**Finding the biaxial strain in its plane that gives WS2 (single layer) the film height we want**

Which biaxial strain in its plane gives WS2 (single layer) a film height of 3.475 Å, to within 0.005 Å? We find out by calculating with CHGNet 0.3.0 in the chgnet package. Here the calculations cover -2, -1, 0, +1 and +2 % and no other settings.

The first run, at 0 %, gives 3.451 Å. That is too low, and one run doesn't tell us which way to go, so we try +2 % next, which gives 3.402 Å. A straight line through our last two results says about -1.0 %. We pick -1 %, the setting nearest to it, and get 3.472 Å. We now hit 3.475 Å within the tolerance, which finishes the search after three runs.